Finding a crystal with the wanted minimum direct gap among crystals of three elements

I was looking for one among 12 crystals of three elements with a minimum direct gap of 2.935 eV, to within 0.070 eV. Each candidate was calculated in turn in VASP using G0W0@PBE. The structures were not relaxed in these runs, as that had already been done with PBE+D3(BJ). Each candidate's mean atomic mass was known in advance and is given here.

| candidate | mean atomic mass (u) |
|---|---|
| Hf4SeS7 (P3m1) | 84.78 |
| Ga3InTe4 (P3m1) | 104.30 |
| HfSnSe4 (P-3m1) | 102.18 |
| MgSiN2 (R3m) | 20.10 |
| LaScTe3 (P3m1) | 113.33 |
| SnSeS (P2_1/m) | 76.58 |
| SiPCl (Ima2) | 31.50 |
| SiAsCl (Ima2) | 46.15 |
| ZnSnO2 (I4mm) | 54.02 |
| TiPtS4 (P2/m) | 61.86 |
| LaAlTe3 (P3m1) | 109.74 |
| WMoS4 (Pmma) | 68.01 |

Earlier results for crystals of three elements showed that those with a higher mean atomic mass mostly had a smaller minimum direct gap, so I used that to guide the choice.

The first candidate was Hf4SeS7, and its minimum direct gap came out as 1.648 eV. That was too low, so I took a crystal with a lower mean atomic mass next: SiPCl, with a mean atomic mass of 31.50 u. It gave 2.891 eV. The result was within the tolerance, so the search among the crystals ended here after two runs.